Adjusting the share of N replaced by C to reach a required mean nearest-neighbour distance of Ti2N (I4_1/amd)

The question is at which share of N replaced by C the mean nearest-neighbour distance of Ti2N (I4_1/amd) reaches 2.0711 Å, within 0.0030 Å. This is answered by calculations with PBEsol in Quantum ESPRESSO. Apart from 0, 25, 50, 75 and 100 %, no settings are accessible to the runs.

Starting at 50 %, the result is 2.0558 Å.
The value is below the target. Since a single run does not show which way to go, a second one was made at 100 %, giving 2.0835 Å.
A straight line through the last two runs reaches the target at about 78 %. The nearest available setting is 75 %, which gives 2.0699 Å.
The target of 2.0711 Å is thus met within tolerance, and the search stops here.